**A crystal with a prescribed gap between filled and empty levels from among tin-doped crystals**

Among 10 tin-doped crystals, I looked for one with a gap between filled and empty levels of 1.319 eV within 0.050 eV, calculating the gap between filled and empty levels with r2SCAN+rVV10 in VASP 6.6.1 for one candidate at a time.

From earlier calculations, I compiled the change in volume per atom of all candidates, as listed below.

```
candidate   crystal structure                      defect  change in volume (%)
HgSe                   P3_221  Sn-doped, cell of 24 atoms                 −0.48
MnPS3                    C2/m  Sn-doped, cell of 30 atoms                  3.77
RuAs2                    Pnnm  Sn-doped, cell of 24 atoms                  1.82
GeSb2Te4                  R3m  Sn-doped, cell of 28 atoms                 −1.03
GeSb2Te2S2                R3m  Sn-doped, cell of 28 atoms                  1.95
GeBiSbS4                  R3m  Sn-doped, cell of 28 atoms                 −0.92
Ge                    diamond  Sn-doped, cell of 32 atoms                  1.49
GeS                      Pnma  Sn-doped, cell of 32 atoms                  1.10
GeBi4Se7                P-3m1  Sn-doped, cell of 36 atoms                 −0.66
WTe2                 P6_3/mmc  Sn-doped, cell of 24 atoms                 −0.56
```

The choice of candidates was guided by earlier results for tin-doped crystals, in which a larger change in volume per atom was mostly accompanied by a larger gap between filled and empty levels.

I began with Sn-doped GeSb2Te2S2 and found a gap between filled and empty levels of 0.100 eV. With the result too low, I selected Sn-doped MnPS3, which has a larger change in volume per atom of 3.77 %. It yielded 1.328 eV. This agrees with 1.319 eV within the tolerance, so no further candidates needed to be examined.